The task is to find the share of Ti replaced by Ta at which TiSi (Cmmm) has a lattice parameter a of 3.571 Å, to within 0.002 Å. Each run uses PBE in VASP. Runs can only be done at 0, 25, 50, 75 and 100 %. Nothing in between is available.

At 100 %, the first calculation yields 3.567 Å.

Run 1 was at an end of the available range. The value was too low. The search continues on the one remaining side. Setting 75 % gives 3.572 Å.

This lies within the tolerance, and the search ends.

Interpolation puts the setting for exactly 3.571 Å at roughly 80.0 %.